## Reaching a target minimum direct gap in MgZnO2 (Cm) by varying the biaxial strain in the (001) plane

The question addressed by these PBEsol calculations in Quantum ESPRESSO is at which biaxial strain in the (001) plane the minimum direct gap of MgZnO2 (Cm) equals 1.89 eV, within a tolerance of 0.01 eV. Runs can be performed at -3, -1.5, 0, +1.5 and +3 %, and at no settings in between.

We start at +1.5 %, where the calculation yields 1.82 eV.

The result falls short of the target, and one run is not enough to tell which way to go. At 0 %, the second run yields 1.90 eV. This meets the target of 1.89 eV: at 0 %, the value is 1.90 eV, reached after two runs.